A crystal with a set band gap, chosen from crystals that contain gallium

The task is to find, among 11 crystals that contain gallium, a crystal whose band gap lies within 0.070 eV of 2.382 eV. Candidates are calculated one after the other with HSEsol in VASP 6.6.1. Structural relaxation had been done earlier, with PBEsol. The candidates are listed below together with their known mean atomic masses.

```
candidate	structure	mean atomic mass (u)
GaIn3P4	P-43m	67.3
Ga2AsN	P3m1	57.1
ZnGaInTe4	I-4	108.6
GaIn2P3	P3m1	65.4
AlGaInN3	Cm	42.3
Ga2Cu2SeS3	Pc	55.2
Ga5As3P2	R3m	63.5
Sc2GaInS6	R3	46.7
AlGaS3	R3c	38.6
Al2GaAsN4	Pm	31.8
ScAl2GaN4	P-42m	28.1
```

Since earlier results for crystals that contain gallium show that those with a higher mean atomic mass mostly have a smaller band gap, the mean atomic mass of each candidate offered a guide to where its band gap would lie.

The first result is that of Ga2AsN: 0.000 eV. This is too low, so a crystal with a lower mean atomic mass is next: ScAl2GaN4, whose mean atomic mass is 28.1 u. It gives 4.288 eV. According to a straight line through the last two results, a mean atomic mass of about 41.0 u should meet the target. The closest of the remaining crystals is AlGaInN3, with 42.3 u, which gives 2.357 eV. The search ends here, as this crystal is the one that was looked for.